We want to find the pressure at which the lattice parameter a of Y2ScAlN4 (P2/m) reaches 5.6320 Å, within 0.0030 Å. We answer this with calculations using SevenNet-l3i5 in SevenNet. The runs are limited to 0, 2, 4 and 6 GPa.

The first run is at 0 GPa. It gives 5.6744 Å. It is known that pressure usually shortens the lattice parameters. The current value is too high, so the next setting was 2 GPa. This run gave 5.6520 Å. A straight line through the last two runs reaches the target at about 3.8 GPa. The nearest setting we can use is 4 GPa. It gives 5.6313 Å. This is within the tolerance of the target, so the search ends.